## Using pressure to adjust the maximum zone-centre phonon frequency without LO shift of Ga2InAsP2 (P3m1)

Calculations with PBEsol in VASP are used to answer one question: at which pressure does Ga2InAsP2 (P3m1) reach a maximum zone-centre phonon frequency without LO shift of 379.2 cm⁻¹, within 1.0 cm⁻¹? The choice is restricted. Runs are possible at 0, 2, 4 and 6 GPa, and not at values in between.

At 0 GPa, the starting point, the value comes out as 351.4 cm⁻¹. The opening run, at one extreme of the settings, fell short of the target. Because of this, only settings on one side are left. We try 4 GPa next and obtain 371.0 cm⁻¹.

A straight line through the last two runs reaches the target at about 5.7 GPa. The nearest available setting is 6 GPa, which gives 379.7 cm⁻¹. That value is near enough to the target, so we stop after three runs.